Finding the strain along [1-100] under uniaxial stress at which Ag (hcp) reaches a target mean nearest-neighbour distance

The aim is the strain along [1-100] under uniaxial stress that brings the mean nearest-neighbour distance of Ag (hcp) to 2.840 Å, within 0.002 Å. Calculations with PBEsol in VASP answer this. The accessible settings are limited to 0, +1, +2 and +3 %.

The first run, at +1 %, gives 2.856 Å. This exceeds the target, and a single point does not show which way to move. A run at +3 % gives 2.826 Å. A straight line through the last two runs reaches the target at about +2.1 %. The nearest available setting, +2 %, gives 2.841 Å. This lies within tolerance, so the search stops after three runs.